This page records a search for the biaxial strain in the (001) plane that brings the band gap of GeSnO2 (P4mm) to 1.48 eV (tolerance 0.03 eV), using HSE06 in the unnamed code. Before these calculations, the structures had been relaxed with rVV10. I have -4.5, -3, -1.5 and 0 % to choose from when setting up runs, and nothing in between.

I started at -3 %, which gives 1.01 eV. That is too low, and one run does not show which way to go, so I tried 0 %. It gives 1.47 eV. The target of 1.48 eV is met within the tolerance, and the search stops.